The search determines the pressure at which the volume per atom of Mg2FeH6 (Fm-3m) reaches 6.718 Å³ to within 0.050 Å³, using r2SCAN calculations in VASP. The computed data cover only the settings 0, 5, 10 and 20 GPa.

The search starts at 0 GPa, with 7.096 Å³. The result is too high, and because pressure lowers the volume per atom, the correction points toward 10 GPa. The run there gives 6.447 Å³. A straight line through the last two runs reaches the target at about 5.8 GPa, and the nearest available setting, 5 GPa, gives 6.735 Å³. The result matches the target of 6.718 Å³ within the tolerance, so the search ends after three runs.